Among 12 crystals of two elements, one is to be found whose mean nearest-neighbour distance equals 2.7999 Å within a tolerance of 0.0700 Å. The candidates are calculated one after another, with r2SCAN+D3(BJ) in the unnamed code. Values of mean atomic mass, already available for all candidates, are listed here.

| candidate | structure | mean atomic mass (u) |
|---|---|---|
| HfS2 | CdI2 type | 80.9 |
| InAs | zinc blende | 94.9 |
| InSb | zinc blende | 118.3 |
| ZnSe | wurtzite | 72.2 |
| InBi | zinc blende | 161.9 |
| GeO2 | rutile | 34.9 |
| Ga7In | I4/mmm | 75.4 |
| HC | Pbca | 6.5 |
| H4C5 | P2_1/c | 7.1 |
| InP | zinc blende | 72.9 |
| CO2 | R-3c | 14.7 |
| SnS2 | CdI2 type | 60.9 |

The selection is guided by earlier results for crystals of two elements, in which a higher mean atomic mass mostly accompanies a larger mean nearest-neighbour distance.

For H4C5, taken first, the mean nearest-neighbour distance comes out as 1.1199 Å.

The value lies below the target. A candidate with a higher mean atomic mass is therefore needed, and InSb, with 118.3 u, is calculated, giving 2.8239 Å.

The search is concluded here, as this crystal gives the required value.